# Screening crystals of space group Pmm2 for a target volume per atom

Which of 14 crystals of space group Pmm2 has a volume per atom of 23.4 Å³, within 0.9 Å³? The volume per atom is calculated for one candidate at a time with PET-OMat-S+D3(BJ) in UPET.

The following table lists the known mean atomic mass of every candidate.

| candidate | mean atomic mass (u) |
|---|---|
| AlGaSbAs | 73 |
| ZnCd3Se2S2 | 78 |
| Cd4Se3S | 90 |
| Cd4Te3Se | 114 |
| HfTiGe2O8 | 42 |
| Ta2NbVO10 | 48 |
| Zn3CdSe4 | 78 |
| Al5GaAs6 | 55 |
| Zn2BeHgTe4 | 106 |
| ZrHf3O8 | 63 |
| YAgTeS | 89 |
| Cd8Te7Se | 117 |
| GaIn3Sb2As2 | 101 |
| Cd4Te3S | 108 |

In earlier results for crystals of space group Pmm2, those with a higher mean atomic mass were mostly the ones with a larger volume per atom. This is used to pick the next candidate. The search begins with HfTiGe2O8, which gives 11.2 Å³. Too low. Moving to a higher mean atomic mass, the next choice is ZnCd3Se2S2 (78 u), which yields 25.3 Å³. The last two results, joined by a straight line, point to a mean atomic mass of about 73 u. Taking AlGaSbAs (73 u), the closest remaining, gives 25.8 Å³. Contrary to the rule of thumb, the result for AlGaSbAs is further from the target. The mean atomic mass alone does not settle the matter, and the search proceeds. With the value above the target, Al5GaAs6 is tried next for its lower mean atomic mass of 55 u. The result is 22.8 Å³. With this crystal found, the search is complete after four runs.